# Which biaxial strain in the (001) plane yields the wanted density for K3TaNb2O9 (Cmmm)

The density of K3TaNb2O9 (Cmmm) should come to 5.553 g/cm³, within 0.010 g/cm³. The biaxial strain in the (001) plane that achieves this is sought with PBEsol in VASP. The available settings are -0.8, 0, +0.8 and +1.6 %, and nothing in between can be run.

At 0 %, the first result is 5.483 g/cm³.

Because stretching a crystal usually lowers its density, a value that is too low calls for a move toward -0.8 %. There the result is 5.555 g/cm³.

That is within the tolerance of the target, so the search ends.

By interpolation between runs, about -0.778 % would give exactly 5.553 g/cm³.